### Formation energy across crystals that contain yttrium: a screening study

Which of the 10 crystals that contain yttrium reaches a formation energy of -2.79 eV/atom, within 0.10 eV/atom? To answer this, PBE calculations in VASP are run for one candidate at a time. Already known for all candidates, the mean atomic mass is listed below.

| candidate | mean atomic mass (u) |
|---|---|
| YPtSb (half-Heusler) | 135.25 |
| Y4MgCo (F-43m) | 73.14 |
| YMn4As12 (Im-3) | 71.04 |
| KYO2 (R-3m) | 40.00 |
| LaY (R-3m) | 113.91 |
| Y2CoSi2 (C2/m) | 58.58 |
| Y4Co6OsSn6 (Im-3m) | 94.81 |
| Y2CoPdSi2 (Pmmn) | 66.56 |
| YIn8Ni4 (I4/mmm) | 95.56 |
| YNbO4 (I-4m2) | 40.97 |

For crystals that contain yttrium, earlier results point to a link: a higher mean atomic mass usually comes with a higher formation energy. The search uses this as a guide. A first calculation, for Y2CoPdSi2, yields a formation energy of -0.85 eV/atom. Since the result is above the target, the next candidate has a lower mean atomic mass. The choice is KYO2 (40.00 u), which gives -2.79 eV/atom. Here the search stops, since this crystal meets the target within the tolerance.